This section asks which pressure gives CaHfO3 (cubic perovskite) a mean nearest-neighbour distance of 2.214 Å, within 0.002 Å, and answers it with SevenNet-l3i5 calculations in SevenNet 0.13.0. Calculations can be done at 0, 2, 4, 6 and 8 GPa and at no other setting.

A first calculation at 8 GPa yields 2.190 Å. It is known that pressure usually brings the atoms closer together. With the current value too low, the search continues at 4 GPa, which yields 2.205 Å. The last two runs, joined by a straight line, point to about 1.6 GPa. At 2 GPa, the nearest setting available, the result is 2.214 Å. The result lies close enough to 2.214 Å, so the search stops after three runs.